The task is to find, among 11 point defects in crystals that contain niobium, one with a defect formation energy of 11.76 eV within 0.20 eV. The defect formation energy is calculated with PBEsol in the unnamed code, candidate by candidate.

Earlier calculations give the following maximum shift of a host atom for the candidates:

| candidate | crystal structure | defect | max. shift of a host atom (Å) |
|---|---|---|---|
| Nb15In | Pm-3m | In-on-Nb antisite (site 3 of 4), cell of 32 atoms | 0.077 |
| NbAsP | C2/m | As-on-Nb antisite, cell of 36 atoms | 0.240 |
| NbSi2 | P6_422 | N interstitial, cell of 28 atoms | 0.325 |
| NbW2Mo2C5 | P3m1 | W-on-Nb antisite, cell of 40 atoms | 0.036 |
| ZrHf2NbN4 | Cmmm | Nb vacancy, cell of 31 atoms | 0.088 |
| HfTaNbC3 | Imm2 | Hf vacancy, cell of 29 atoms | 0.106 |
| HfTa2NbC4 | C2/m | Hf-on-Ta antisite, cell of 32 atoms | 0.035 |
| Ba2LaNbO6 | C2/m | La vacancy, cell of 39 atoms | 0.418 |
| Nb2CN | Pmm2 | Nb vacancy (next to 4 C and 2 N), cell of 31 atoms | 0.183 |
| NbW2S6 | – | S vacancy (next to 2 Nb and 1 W), sheet, cell of 26 atoms | 0.082 |
| Nb3ReSe8 | – | Se vacancy (site 3 of 4), sheet, cell of 35 atoms | 0.369 |

For point defects in crystals that contain niobium, earlier results link a larger maximum shift of a host atom mostly to a higher defect formation energy. The next candidate is chosen accordingly.

The As-on-Nb antisite in NbAsP comes first and gives 3.86 eV. This is too low, so next is a crystal with a larger maximum shift of a host atom: the La vacancy in Ba2LaNbO6, with 0.418 Å. It gives 11.88 eV. With the target, 11.76 eV, met, this is the crystal sought. The search ends after two runs.